Adjusting biaxial strain in the (001) plane in ScSn2BiO6 (Imm2) until the minimum direct gap matches the target

Target for ScSn2BiO6 (Imm2): a minimum direct gap of 1.12 eV, within 0.02 eV. I change the biaxial strain in the (001) plane and calculate each setting with PBE in VASP 6.6.1. I can only run the calculations at -4.5, -3, -1.5 and 0 %.

Run 1 at -4.5 %: 1.28 eV.

My starting point was already at the end of the range, and the result there was too high. That leaves only one direction to go, so the next run was -3 %, which gave 1.11 eV.

Good enough: the result is within tolerance, and I made two runs in total.

Interpolated between the runs, the setting for exactly 1.12 eV is about -3.09 %.